Target: a magnetocrystalline anisotropy per volume of -0.637 MJ/m³ for FeNiPd2 (P4/mmm), within 0.030 MJ/m³. Setting varied: biaxial strain in the (001) plane. Method: PBEsol in VASP. The data set covers -1, 0, +1 and +2 % and no other settings.

At 0 %, the first run gives -0.478 MJ/m³.

The result is above the target. A second run at -1 % shows the direction. It gives -0.261 MJ/m³.

Drawing a straight line through the last two results puts the target near +0.7 %. The closest setting we can use is +1 %. The result is -0.629 MJ/m³.

This is within the tolerance. The search ends here.